The pressure is sought at which the density of In2TeSe (P4/mmm) comes to 8.01 g/cm³ (tolerance 0.04 g/cm³). Method: PBEsol in Quantum ESPRESSO. The available settings are 0, 1.5, 3 and 6 GPa, and no others.

First, at 0 GPa, the result is 7.24 g/cm³.

The value is too low. Since pressure raises the density, the next setting is 1.5 GPa, which gives 7.46 g/cm³.

Drawing a straight line through the last two results gives roughly 5.3 GPa. The closest setting, 6 GPa, yields 7.99 g/cm³.

The result is close enough to 8.01 g/cm³, so the search is complete after three runs.

Here are the runs in the order they were carried out.

```
pressure (GPa)	density (g/cm³)
0	7.24
1.5	7.46
6	7.99
```